The lattice parameter c of H10C15O2 (P-1) is to be brought to 14.714 Å, within 0.020 Å, by choosing the pressure. Calculations use PET-OMat-S+D3(BJ) in UPET. Only the settings 0, 0.5, 1 and 2 GPa are available for calculation.

The search starts at 1 GPa, which gives 14.621 Å. The search has so far given a value that is too low. We used the fact that pressure usually shortens the lattice parameters to choose the next setting. That setting is 0 GPa. The result is 14.813 Å. A linear estimate from the last two runs places the target near 0.52 GPa. The run at 0.5 GPa, the nearest available setting, gives 14.715 Å. This result matches the target of 14.714 Å within the tolerance. The search ends here, after three runs.